**Determination of the biaxial strain in the (0001) plane at which GaInTe2 (P-6m2) attains a target band gap**

For GaInTe2 (P-6m2), the biaxial strain in the (0001) plane giving a band gap of 0.857 eV, with a tolerance of 0.006 eV, was searched for. The calculations were carried out at the r2SCANh level using VASP 6.6.1. The crystal structures had been relaxed beforehand with PBE+D3(BJ). Calculations can be performed only at the following settings: -0.8, 0, +0.8 and +1.6 %.

Initially, 0 % was used, and 0.816 eV was obtained. The first value lies below the target. To establish which way to proceed, a second run was carried out at +1.6 %. The result was 0.741 eV.

According to a straight line through the last two runs, the target lies at about -0.87 %. The closest setting available, -0.8 %, gave 0.858 eV. This lies within the tolerance, and the search is ended.